Which of 12 crystals that contain carbon has a mean nearest-neighbour distance of 2.17 Å, to within 0.04 Å? We calculate the mean nearest-neighbour distance for one candidate at a time, using r2SCAN+rVV10 in the unnamed code.

The mean atomic mass is already known for all the candidates. It is listed below.

```
candidate              mean atomic mass (u)
H2C6S2I2O (P-1)                        31.4
Se2C (Pbcn)                            56.7
Si2Pb3C (I-4m2)                       115.0
VSbC2 (R3m)                            49.2
Te3H8C16 (P2_12_12_1)                  21.6
SiGe2C (P-6m2)                         46.3
Si3SnPbC3 (P3m1)                       55.8
PdC6 (P6/mmm)                          25.5
Zr8C3N5 (C2/m)                         52.2
Hf3Si4Ge4C3 (R3m)                      69.6
Hf2Nb2CN3 (P4mm)                       74.6
CuCNO (Cm)                             26.4
```

Among crystals that contain carbon, a higher mean atomic mass has mostly gone with a larger mean nearest-neighbour distance in earlier results, and this helps us decide what to try next.

We start with Se2C, whose mean nearest-neighbour distance comes out as 1.69 Å. The result is below the target, so the next candidate should have a higher mean atomic mass. We choose Hf2Nb2CN3, with 74.6 u, and get 2.18 Å. That is close enough to the target of 2.17 Å, so the search ends with this crystal.